Finding the biaxial strain in the (100) plane at which SiO2 (C222_1) reaches a target minimum direct gap

We look for the biaxial strain in the (100) plane that brings the minimum direct gap of SiO2 (C222_1) to 6.471 eV (tolerance 0.008 eV), calculating with r2SCAN in VASP. The choice is limited to -4.5, -3, -1.5 and 0 %. Settings in between can't be run.

The first run, at 0 %, gives 6.321 eV.

We started at the end of the range, and the result came out too low. That leaves settings on one side only. Next is -3 %, which gives 6.447 eV.

That was the right way, though not far enough. A run further on, at -4.5 %, gives 6.471 eV.

That is within the tolerance, so the search stops here.